### Finding the biaxial strain in the (111) plane at which CaF2 (fluorite) attains a chosen lattice thermal conductivity at 300 K

The aim here is to find at which biaxial strain in the (111) plane the lattice thermal conductivity at 300 K of CaF2 (fluorite) comes to 6.48 W/(m K), within 0.20 W/(m K). I answer this with PET-OMat-S calculations in UPET 0.3.1. Calculations can be carried out only at the following settings: -1, 0, +1 and +2 %.

I started the search at 0 %, which gave 6.92 W/(m K). The result is too high, but one point cannot show the direction of change, so I added a run at -1 %. This gave 7.37 W/(m K). A straight line through the last two runs reaches the target at about +1.0 %. The nearest available setting is +1 %, which gave 5.91 W/(m K). Neither 0 % nor +1 % brought the result within the tolerance, although these adjacent settings bracket the target of 6.48 W/(m K). The best of the two is 0 %, at 6.92 W/(m K). By linear interpolation, the target would be met at approximately +0.4 %.